## A target formation energy among crystals of space group Fm-3m

Among 10 crystals of space group Fm-3m I want to find one with a formation energy of −1.11 eV/atom, within 0.06 eV/atom. The formation energy is computed with revPBE in SIESTA 5.4.2 for one candidate after another.

Earlier calculations give me the volume per atom for each candidate, as follows.

| candidate | volume per atom (Å³) |
|---|---|
| Sr2HfSnO6 | 14.4 |
| HfSnPb2O6 | 14.6 |
| Ca2HfSnO6 | 14.0 |
| Na2YAuI6 | 43.5 |
| Na2YAuBr6 | 35.4 |
| Ba2ZrRuO6 | 14.3 |
| Sr2TiTaO6 | 13.1 |
| Ba2TiSnO6 | 14.2 |
| Ba2NbRuO6 | 13.8 |
| Ba2HfTiO6 | 14.2 |

I rely on a pattern seen earlier for crystals of space group Fm-3m: those with a larger volume per atom mostly show a higher formation energy.

To begin, I calculate HfSnPb2O6 and obtain a formation energy of −1.82 eV/atom. That is too low, so I turn to a crystal with a larger volume per atom: Na2YAuBr6, at 35.4 Å³. It gives −1.40 eV/atom. The result is too low. The next candidate should have a larger volume per atom, so I take Na2YAuI6, with 43.5 Å³, and obtain −1.10 eV/atom. That meets the target −1.11 eV/atom within the tolerance, so the search ends with this crystal.